Candidates: 9 crystals of space group R3m. Wanted: a band gap of 0.509 eV, tolerance 0.080 eV. The band gap is computed candidate by candidate with HSE06 in VASP. Relaxation of the structures preceded these runs and used PBE+D3(BJ). Each candidate's mean atomic mass is known in advance:

```
candidate   mean atomic mass (u)
InSbTe2S                  104.77
TaNbMo2O11                 42.78
InBiPCl                    97.56
Zn2AsI                     83.15
GaSe                       74.35
Bi2Te2Se                  150.43
Al2SeS                     41.25
BiAsTe2S                  114.23
Cd2AsCl                    83.80
```

The search relies on earlier results for crystals of space group R3m. In these, the band gap is mostly smaller where the mean atomic mass is higher. Candidate 1 is GaSe. The calculated band gap is 1.544 eV. The value is too high, so the search moves to a higher mean atomic mass. InSbTe2S has 104.77 u, and its result is 0.505 eV. This crystal fits. The search is complete after two runs.